On the pressure required for a prescribed minimum direct gap of MgCdS2 (R-3m)

For MgCdS2 (R-3m), the pressure is sought that yields a minimum direct gap of 2.65 eV, with a tolerance of 0.01 eV. Answers are obtained from HSE06@PBE calculations carried out with GPAW 26.7.0. The geometries used here were obtained from an earlier relaxation with r2SCAN. Calculations could be carried out only at 0, 4, 8 and 12 GPa.

A first calculation is made at 0 GPa, giving 2.57 eV. A result that is too low at the outermost setting leaves only one direction open. The subsequent run therefore used 4 GPa, for which the value was 2.64 eV. The result agrees with the target of 2.65 eV within the tolerance, which concludes the search.